The task: find the biaxial strain in the (111) plane at which Cr3PtN (Pm-3m) has a volume per atom of 11.453 Å³, give or take 0.030 Å³. Calculations with PBE, run in VASP, will answer it. You cannot pick any value you like here. Runs are possible at 0, +1.2, +2.4 and +3.6 %, and at no other settings.

The first calculation, at 0 %, gives 11.281 Å³. So far the value is too low. Since stretching a crystal usually gives it more volume, the next setting should lie on the side this points to, so we try +2.4 %. It gives 11.622 Å³.

Using a straight line through the two latest results, the estimate is about +1.2 %. The closest setting we can use is +1.2 %, and it yields 11.450 Å³. That is within the tolerance of the target, so the search is finished.